I want to know at which pressure the mean nearest-neighbour distance of LaTiSO2 (P4/mmm) reaches 2.220 Å, within 0.002 Å. I answer this with PET-OMat-S calculations in UPET. The available runs cover 0, 2, 4, 6 and 8 GPa and nothing in between.

The run at 0 GPa comes out at 2.249 Å. At this point the value was too high, and it is known that pressure usually brings the atoms closer together. Following that, I tried 2 GPa, which gave 2.238 Å. The linear estimate from the last two points is 5.3 GPa. I take 6 GPa as the nearest available setting. It gives 2.220 Å. That is within the tolerance, so I ended the search here after three runs.